This search looked for a crystal among 11 crystals that contain gallium with a volume per atom of 21.17 Å³, within 0.60 Å³. The volume per atom was computed one candidate at a time, with SevenNet-0+D3(BJ) in SevenNet 0.13.0. Before the search began, the mean atomic mass of each candidate was known. It is given below.

\begin{tabular}{lrr}
\hline
candidate & structure & mean atomic mass (u) \\
\hline
GaInP2 & Pmc2\_1 & 62 \\
Rb2AlGaO4 & F-43m & 41 \\
AlGa2InSbAs3 & P3m1 & 78 \\
Ga2O3 & C2/m & 37 \\
Mg2GaAgSe4 & I-42m & 68 \\
ScAl2GaO6 & R3 & 26 \\
Ga4TeSeS2 & R3m & 69 \\
Ga3InSe4 & Cm & 80 \\
BaLiGaF6 & P-31c & 36 \\
Lu2AlGaO6 & Cm & 54 \\
GaCuS2 & Ama2 & 49 \\
\hline
\end{tabular}

Earlier results showed a trend for crystals that contain gallium: those with a higher mean atomic mass mostly had a larger volume per atom. This guided which candidate was tried.

I started with Ga4TeSeS2, which gave 24.03 Å³. This was too high, so a crystal with a lower mean atomic mass was chosen next: GaInP2, whose mean atomic mass was 62 u. It gave 22.64 Å³. A linear estimate from the last two results placed the target at a mean atomic mass of about 55 u. The nearest candidate left was Lu2AlGaO6 (54 u), which gave 12.00 Å³. After three runs, the search ended without a match. Based on the results so far and the rule that guided the search, the wanted crystal should have had a mean atomic mass between 54 u and 62 u, but none of the untried candidates fell in that range. The closest result was that of GaInP2, at 22.64 Å³.